**Finding the right biaxial strain in the (001) plane for the volume per atom of MnZnS2 (Cm)**

For MnZnS2 (Cm), we want a volume per atom of 19.733 Å³ (within 0.030 Å³) and ask which biaxial strain in the (001) plane gives it. Calculations with PBEsol in VASP were used to find out. The runs were limited to -0.75, 0, +0.75 and +1.5 %, so no other settings were available to us.

The run at 0 % comes out at 19.551 Å³.

Since stretching a crystal usually gives it more volume and our value was too low, it made sense to try +0.75 % next. That run gave 19.719 Å³.

That lies within the tolerance of the target, so no more runs are needed.